### Screening chromium-doped crystals by gap between filled and empty levels

The search covers 15 chromium-doped crystals. The goal is a gap between filled and empty levels of 0.651 eV within 0.070 eV, calculated for each candidate in turn with r2SCAN+rVV10 in the unnamed plane-wave code.

We start from known values. The next table gives the distance to the site's neighbours of each candidate from earlier work.

| candidate | crystal structure | defect | mean distance to neighbours (Å) |
|---|---|---|---|
| MgO | rock salt | Cr-doped, cell of 54 atoms | 2.15 |
| BiFeO3 | R3c | Cr-doped, cell of 40 atoms | 2.08 |
| ZrSiO4 | I4_1/amd | Cr-doped, cell of 48 atoms | 1.74 |
| WTe2 | P6_3/mmc | Cr-doped, cell of 24 atoms | 2.65 |
| GaCuSe2 | I-42d | Cr-doped, cell of 32 atoms | 2.52 |
| PbSe | rock salt | Cr-doped, cell of 54 atoms | 2.78 |
| ZnS | P6_3mc | Cr-doped, cell of 32 atoms | 2.37 |
| MnSnO3 | R-3 | Cr-doped, cell of 40 atoms | 2.00 |
| ZnTe | wurtzite | Cr-doped, cell of 36 atoms | 2.69 |
| SiO2 | P4_2/mnm | Cr-doped, cell of 48 atoms | 1.86 |
| Ca2VO3 | C2/m | Cr-doped, cell of 48 atoms | 2.22 |
| Cs2SnCl6 | Fm-3m | Cr-doped, cell of 36 atoms | 2.30 |
| Sb2Te3 | R-3m | Cr-doped, cell of 35 atoms | 2.81 |
| WMoTe2S2 | P-6m2 | Cr-doped, −1.6% biaxial strain in the (0001) plane, cell of 24 atoms | 2.39 |
| CaF2 | fluorite | Cr-doped, cell of 24 atoms | 2.29 |

Past results for chromium-doped crystals guide the search. In these crystals a larger distance to the site's neighbours mostly means a smaller gap between filled and empty levels.

1. Cr-doped Sb2Te3 comes first, with a gap between filled and empty levels of 0.216 eV.
2. To raise the value, you take Cr-doped WTe2, with a smaller distance to the site's neighbours (2.65 Å), and obtain 0.690 eV.

That matches the target of 0.651 eV, and the search ends after two runs.